## A target c-axis Drude plasma energy among crystals of two elements

Which of 10 crystals of two elements has a c-axis Drude plasma energy of 9.2 eV, within 0.1 eV? We calculated the c-axis Drude plasma energy for one candidate at a time with PBEsol in VASP. From earlier calculations, the candidates have the following Fermi velocities:

```
candidate         mean Fermi velocity (×10⁵ m/s)
Al2Co (P-3m1)                                4.6
Ti2S (CdI2 type)                             2.2
AgPt (WC type)                               8.7
IrRu3 (P-6m2)                                6.1
TaW (P4/mmm)                                 6.7
IrRu3 (R-3m)                                 6.3
SiSn (I-4m2)                                12.5
GaPb (NiAs type)                            10.2
Al3Ni (P-6m2)                                6.0
AuIr (WC type)                               3.2
```

For crystals of two elements, earlier results show that a higher Fermi velocity mostly goes with a higher c-axis Drude plasma energy. The choice of candidate follows this.

1. First up is AuIr: its c-axis Drude plasma energy comes out at 6.2 eV.
2. The value is too low, so the next candidate, AgPt, has a higher Fermi velocity (8.7 ×10⁵ m/s). It yields 5.6 eV.
3. With AgPt the result drifted away from the target, against expectation from the Fermi velocity. So the Fermi velocity is not all that counts, and we went on. Since the value falls short, we chose SiSn, with a higher Fermi velocity of 12.5 ×10⁵ m/s, and obtained 9.2 eV.

This crystal matches the target of 9.2 eV, and the search stops.